We looked for a crystal with a band gap of 2.6 eV, within 0.1 eV, among 8 crystals of space group Fmm2 that contain oxygen. Each candidate was calculated in turn with HSE06@PBE in GPAW. Before these calculations, the structures had been relaxed with a different method, PBEsol. For every candidate, the mean atomic mass had been known beforehand. The values are given below.

| candidate | mean atomic mass (u) |
|---|---|
| Cs4AgAu3O4 | 107.9 |
| Si3SnO8 | 27.6 |
| HfSi3O8 | 32.6 |
| MgZnO2 | 30.4 |
| Si3GeO8 | 23.7 |
| Cs4Ag3AuO4 | 93.0 |
| ZrSi3O8 | 25.3 |
| Hf2SiGeO8 | 48.8 |

For crystals of space group Fmm2 that contain oxygen, earlier work had found that the band gap tended to be smaller when the mean atomic mass was higher. This served as a guide in choosing candidates.

Starting with Cs4Ag3AuO4, the calculation gave 2.8 eV.

Too high a value led to Cs4AgAu3O4, whose mean atomic mass of 107.9 u was higher. The calculation gave 2.6 eV.

The crystal examined last was accordingly the one being looked for.